The task is to find, among 11 films with (100) faces, one whose surface energy is 0.94 J/m² within 0.08 J/m². Candidates are calculated one by one with r2SCAN, using VASP. Each candidate has a mean nearest-neighbour distance known from earlier calculations. These values appear in the following table.

```
candidate       crystal structure    film  mean nearest-neighbour distance (Å)
NaCuSe(100)                P4/nmm   8.1 Å                               2.5418
CdHgS2(100)                Pmn2_1   4.2 Å                               2.4607
ZrHfO4(100)                  Cmmm   3.4 Å                               2.0458
GaNiIrBi(100)              Pmn2_1   7.8 Å                               2.4850
CoNiPdSi6(100)               Imm2   3.8 Å                               2.3065
Zn3Se2S(100)               Cmc2_1  17.6 Å                               2.3616
LuNi2B2C(100)              I4/mmm   5.1 Å                               1.8172
TiNiSiGe(100)              Pmn2_1   5.8 Å                               2.4234
YScN2(100)                 P4/nmm   8.4 Å                               2.1955
CaPd2As2(100)              I4/mmm   8.6 Å                               2.5790
Ga2InAs2P(100)               Imm2   8.1 Å                               2.4053
```

In the search that follows, one guide is the trend seen earlier for films with (100) faces: where the mean nearest-neighbour distance is larger, the surface energy is mostly lower. The first candidate is YScN2(100), whose surface energy comes out at 2.57 J/m². Since the value exceeds the target, the search moves to CaPd2As2(100), whose mean nearest-neighbour distance of 2.5790 Å is larger. Its result is 0.88 J/m². This crystal is the one sought, and the search ends after two runs.